# Tuning the density of ZrHf2Al (Pmm2) by biaxial strain in the (010) plane

We want to find the biaxial strain in the (010) plane at which ZrHf2Al (Pmm2) has a density of 9.604 g/cm³, to within 0.020 g/cm³. The calculations are done with PET-MAD-S 1.6 in UPET. The runs can only be carried out at the following settings: -1.6, -0.8, 0, +0.8 and +1.6 %.

We start at -0.8 % and obtain 9.501 g/cm³. Known from physics: stretching a crystal usually lowers its density. With the current value too low, the search moves to -1.6 % and obtains 9.615 g/cm³. The target is reached within the tolerance after two runs, and the search is complete.